At which share of Pt replaced by Sn does the mean nearest-neighbour distance of PtSe2 (CdI2 type) reach 2.5317 Å, within 0.0100 Å? We answer this with PBE+D3(BJ) calculations in VASP 6.6.1. Only the settings 0, 33.3, 66.7 and 100 % can be computed, and the search is restricted to them.

The first run, at 66.7 %, gives 2.5712 Å.

Too high, but a single run does not tell us the direction. At 100 % the result is 2.7315 Å.

The last step went the wrong way, so the next run is at 33.3 %, on the other side. It gives 2.5505 Å.

Since the last step fell short, we go on to 0 %, which returns 2.5259 Å.

That meets the target of 2.5317 Å within the tolerance. The search ends after four runs.